For TaCu3As2I2 (Cmm2), the pressure is sought at which the volume per atom comes to 23.15 Å³, with a tolerance of 0.20 Å³. Each run is a PET-MAD-S 1.6 calculation in UPET. Calculations are available only at 0, 1.5, 3 and 6 GPa.

A first calculation at 0 GPa yields 25.38 Å³. It is known that pressure lowers the volume per atom. Given a result that is too high, the search continued with 1.5 GPa, which gave 24.16 Å³. From a linear estimate through the last two points, the target lies at about 2.7 GPa. The next run therefore uses 3 GPa and gives 23.21 Å³. The search ends at 3 GPa with a value of 23.21 Å³, which lies within the tolerance.